### Setting the effective hole mass of Hf3Se5S (R3): a search over biaxial strain in the (0001) plane

Search over biaxial strain in the (0001) plane for Hf3Se5S (R3). Goal: effective hole mass 0.602 mₑ ± 0.001 mₑ. Each run uses SCAN in GPAW 26.7.0. Before these calculations, all structures had been relaxed with r2SCAN+D3(BJ). The available settings are limited to -1, -0.5, 0, +0.5 and +1 %.

Run 1 at +0.5 % yields 0.600 mₑ. Too low. With one run the direction is unknown, so a second run is made at -0.5 %: 0.284 mₑ. The value moved away from the target, so the next run is on the other side, at +1 %. It gives 0.606 mₑ. Settings +0.5 % and +1 % are neighbours, and the target 0.602 mₑ falls between their results. Both lie outside the tolerance, so no setting is accepted. +0.5 % comes closest, with 0.600 mₑ. By linear interpolation the target corresponds to roughly +0.67 %.